# Band gap screening of crystals that contain phosphorus

Goal: pick, from 8 crystals that contain phosphorus, a crystal with a band gap of 1.9 eV within 0.1 eV. The band gap comes from HSE06 runs in the unnamed code, one candidate at a time. A prior r2SCAN relaxation fixes the structures used here.

The following table gives the mean atomic mass of every candidate.

| candidate | structure | mean atomic mass (u) |
|---|---|---|
| RuP3 | P-1 | 48 |
| In2B3As2P3 | R3m | 50 |
| MgCdSi2P4 | I-4 | 40 |
| GaAlP2 | P3m1 | 40 |
| RhP2 | P2_1/c | 55 |
| GaAlP2 | I-42d | 40 |
| Sb4PIO4 | C2/m | 71 |
| CrMoP2 | P-6m2 | 52 |

Earlier results show a trend within crystals that contain phosphorus. A higher mean atomic mass mostly comes with a smaller band gap, which points to the next candidate.

We start with Sb4PIO4, which gives 0.4 eV. The result falls short of the target. We move to a lower mean atomic mass and take RhP2 (55 u), which yields 0.8 eV. That is too low, so the next candidate has a lower mean atomic mass: MgCdSi2P4, at 40 u. It gives 2.1 eV. That is too high, so the next candidate has a higher mean atomic mass: RuP3, at 48 u. It gives 1.9 eV. That result matches the target within the tolerance, and this crystal is the one the search looks for.